This section determines which pressure brings the mean nearest-neighbour distance of Zn6Te2Se3S (P3m1) to 2.485 Å within 0.003 Å, using PBE in VASP 6.6.1. Calculations are available only at 0, 1.5, 3 and 4.5 GPa.

A first calculation at 1.5 GPa yields 2.463 Å.

It is known that pressure usually brings the atoms closer together. Given a result that is too low, the search continued with 0 GPa, which gave 2.484 Å.

This meets the target 2.485 Å within the tolerance, and no further run is needed.